**Screening of crystals that contain hafnium for a chosen longitudinal speed of sound**

Target: a longitudinal speed of sound of 4.9 km/s, within 0.1 km/s. Candidates: 10 crystals that contain hafnium. Each is calculated in turn with PET-OMat-S in UPET.

For each candidate, the mean atomic mass is already known. It is given below.

\begin{tabular}{lrr}
\hline
candidate & structure & mean atomic mass (u) \\
\hline
Zr2HfCN2 & P3m1 & 66.83 \\
Zr3HfO8 & Immm & 48.35 \\
Hf3N4 & Fd-3m & 84.50 \\
HfTiV2O8 & Pm & 38.02 \\
HfSi3Ge2N8 & Cm & 37.15 \\
HfTiCoSi2 & I-4m2 & 68.29 \\
Zr2Hf4TiIrSi8 & Pm & 85.07 \\
Hf5NbB4 & P4/m & 102.86 \\
Hf2TiNbO8 & Pmmm & 52.15 \\
Hf3VWC5 & R3m & 83.03 \\
\hline
\end{tabular}

Earlier results for crystals that contain hafnium show a trend. Those with a higher mean atomic mass mostly have a lower longitudinal speed of sound. This guides the choice of candidates.

1. Run 1: HfSi3Ge2N8. Result: 8.3 km/s.
2. Too high. The next pick is Hf5NbB4, whose mean atomic mass is higher, at 102.86 u. It gives 4.9 km/s.

Its value meets the target of 4.9 km/s within the tolerance. The search stops with this crystal.